We look for the biaxial strain in the (001) plane at which LiYO2 (P2_1/c) has a band gap of 5.725 eV, within 0.010 eV, and run HSE06@PBE calculations in GPAW 26.7.0 to find it. The crystal structures used here are relaxed beforehand with PBE. The workflow accepts only -2.4, -1.2, 0, +1.2 and +2.4 % as settings, so the answer has to come from this list.

The first run, at -1.2 %, gives 5.791 eV.

Since the value is too high and one point gives no direction, we add a run at -2.4 %, which yields 5.851 eV.

From the last two runs, a linear estimate gives about +0.1 %. The nearest setting we can use is 0 %, and it gives 5.727 eV.

That is within the tolerance, so no further runs are needed.